This section locates, by MACE-MPA-0+D3(BJ) calculations in MACE 0.3.16, the biaxial strain in the (001) plane for which the density of ZrO2 (rutile) equals 5.222 g/cm³ within 0.007 g/cm³. Calculations are available only at -1, -0.5, 0, +0.5 and +1 %.

At 0 %, the first calculation yields 5.190 g/cm³. The value so far is too low. Since stretching a crystal usually lowers its density, the next run used -0.5 %, which gave 5.224 g/cm³. This value falls within the tolerance, and no further runs are needed.